Tuning the density of Ga2Se3 (R-3c) by pressure

Problem: for Ga2Se3 (R-3c), which pressure brings the density to 6.00 g/cm³ within 0.01 g/cm³? Each trial is a PBEsol calculation in GPAW 26.7.0. We may compute the crystal at 0, 0.5, 1 and 2 GPa and at no other setting.

We begin at 0 GPa and obtain 5.86 g/cm³. So far the result is too low, and pressure raises the density. This points to 1 GPa, which gives 5.93 g/cm³. Drawing a straight line through the last two points puts the target near 2.00 GPa. We run the nearest setting, 2 GPa, and get 6.00 g/cm³. Within tolerance at 2 GPa, with 6.00 g/cm³. Total: three runs.